Let's find a crystal among 11 crystals of space group Cmcm whose effective electron mass is 0.436 mₑ, within 0.010 mₑ. We run Quantum ESPRESSO with PBE on one candidate at a time. The table below lists the minimum direct gap for each candidate, taken from earlier calculations.

| candidate | minimum direct gap (eV) |
|---|---|
| K2AgBi | 0.92 |
| LiBF4 | 8.38 |
| SrCuBiO3 | 1.41 |
| RbHO | 2.91 |
| BaSrZr2O6 | 3.43 |
| BiAsO4 | 2.28 |
| ZrCuAgS3 | 0.53 |
| KAu2Br3 | 2.45 |
| RbAu2Br3 | 1.40 |
| NaHO | 2.81 |
| MgHf2O5 | 4.91 |

For crystals of space group Cmcm, earlier results suggest that a larger minimum direct gap mostly goes with a larger effective electron mass. That tells us which candidate to try.

Our first choice is K2AgBi, and we get 0.161 mₑ. As the result falls short of the target, MgHf2O5, with a larger minimum direct gap of 4.91 eV, is calculated next and gives 0.483 mₑ. From the last two results, a straight line says we need a minimum direct gap of roughly 4.33 eV. Among the remaining crystals, BaSrZr2O6 is nearest with 3.43 eV. Its result is 0.603 mₑ. BaSrZr2O6 doesn't follow the rule of thumb, since its result lies further from the target. So there is more to it than the minimum direct gap. To bring the value down toward the target, we move to a smaller minimum direct gap with SrCuBiO3, whose minimum direct gap is 1.41 eV. Its result is 0.437 mₑ. This is the crystal we were looking for, so the search ends here.